Of 12 crystals that contain lanthanum, one was sought with a minimum direct gap of 1.600 eV, within 0.090 eV. The minimum direct gap was calculated candidate by candidate, using revPBE in SIESTA. Known from previous calculations, the formation energy of the candidates was as follows.

```
candidate                  formation energy (eV/atom)
LaTaSi2O8 (I-4m2)                              -2.786
LaCuSbCl (R3m)                                 -0.650
LaCuAsCl (R3m)                                 -0.865
LaTaGe2O8 (I-4m2)                              -2.197
CaLa2SnO6 (R-3)                                -2.794
LaScO3 (cubic perovskite)                      -3.295
LaCuPCl (R3m)                                  -0.935
LaYAl2O6 (R32)                                 -3.266
La2BeSnO6 (R-3)                                -2.569
LaCuNCl (R3m)                                  -1.092
La2HgSnO6 (R-3)                                -2.272
LaTi2TaO8 (I-4m2)                              -2.994
```

Previous results for crystals that contain lanthanum had shown that the minimum direct gap was mostly smaller where the formation energy was higher. This was used to pick candidates.

1. First candidate: LaYAl2O6. Its minimum direct gap came out as 4.512 eV.
2. Since the value was too high, the next candidate needed a higher formation energy. LaCuSbCl, at -0.650 eV/atom, was run and gave 1.614 eV.

Its result lay within the tolerance, so this was the crystal looked for. The search ended after two runs.